# Search among selenium-doped crystals that contain bromine for a given maximum gap near the Fermi level

Which of 10 selenium-doped crystals that contain bromine has a maximum gap near the Fermi level of 2.649 eV, within 0.100 eV? The maximum gap near the Fermi level is calculated with PBEsol in GPAW, one candidate at a time. Known distance to the site's neighbours of the candidates, from earlier calculations, is listed below.

| candidate | crystal structure | defect | mean distance to neighbours (Å) |
|---|---|---|---|
| Ge4P2BrCl | – | Se-doped, sheet, cell of 32 atoms | 2.4615 |
| CsBr | CsCl type | Se-doped, cell of 32 atoms | 3.6895 |
| Cs2IBr | I4/mmm | Se-doped, −0.8% biaxial strain in the (001) plane, cell of 32 atoms | 3.8033 |
| Ba2BrClF2 | P4mm | Se-doped, cell of 24 atoms | 3.3392 |
| Rb2IBr | P4/mmm | Se-doped, cell of 32 atoms | 3.4596 |
| CsBrF4 | Immm | Se-doped, cell of 24 atoms | 1.9081 |
| Li2BrCl | Imma | Se-doped, cell of 32 atoms | 2.6835 |
| CdIBr | – | Se-doped, sheet, cell of 36 atoms | 2.6115 |
| Sr2H2BrCl | P4mm | Se-doped, cell of 24 atoms | 3.3168 |
| Ge2PBr | – | Se-doped, sheet, cell of 32 atoms | 2.4506 |

Among selenium-doped crystals that contain bromine, a larger distance to the site's neighbours has mostly gone with a larger maximum gap near the Fermi level in earlier results, and the choice follows this.

1. The first candidate is Se-doped CsBrF4. Its maximum gap near the Fermi level comes out at 1.433 eV.
2. To bring the value up, Se-doped CdIBr follows, whose distance to the site's neighbours of 2.6115 Å is larger. Result: 2.611 eV.

The match to 2.649 eV identifies this crystal as the one sought. Two runs were made in all.